Selecting a crystal from crystals that contain lead by its band gap

To find which of 11 crystals that contain lead reaches a band gap of 1.74 eV within 0.07 eV, the candidates are calculated in turn with rev-vdW-DF2 in VASP. The following table gives the formation energy of the candidates, as obtained in earlier calculations.

```
candidate	structure	formation energy (eV/atom)
Ge2Pb2TeSe3	Pm	-0.307
GePbBi2	R3m	0.254
PbSeO3	P2_1/m	-1.169
SnPb3O4	Pm	-1.295
SnPbTeS	Amm2	-0.361
Ge2Pb2Te2SeS	Pm	-0.275
HfPbSeC	P3m1	0.005
HgPbSe2	P-6m2	-0.103
Pb2SeS	R-3m	-0.615
CoPbH3	Cmcm	0.244
LaTaPb2O6	Pmm2	-2.416
```

The choice of candidates is guided by earlier results for crystals that contain lead: there, a higher formation energy mostly comes with a smaller band gap.

For the first candidate, SnPb3O4, the calculation gives 1.65 eV. To bring the value up, the next candidate should have a lower formation energy. The choice is LaTaPb2O6, at -2.416 eV/atom, which gives 1.78 eV. With this result inside the tolerance, the crystal is identified, and the workflow stops after two runs.